### On the choice of biaxial strain in the (0001) plane that gives SiGe15 (P3m1) a desired density

The question here is at which biaxial strain in the (0001) plane the density of SiGe15 (P3m1) reaches 5.03 g/cm³, within 0.02 g/cm³, and calculations with PET-OMAD-S in UPET are used to answer it. Runs are possible at no settings other than -2.4, -1.2, 0, +1.2 and +2.4 %, so the question can be answered only to within the spacing of this set.

Starting at 0 %, one obtains 5.14 g/cm³. It is known that stretching a crystal usually lowers its density. With the current value too high, this fixes the side on which the search must continue, and the run with +1.2 % returned 5.04 g/cm³. With this value inside the tolerance, the search comes to an end.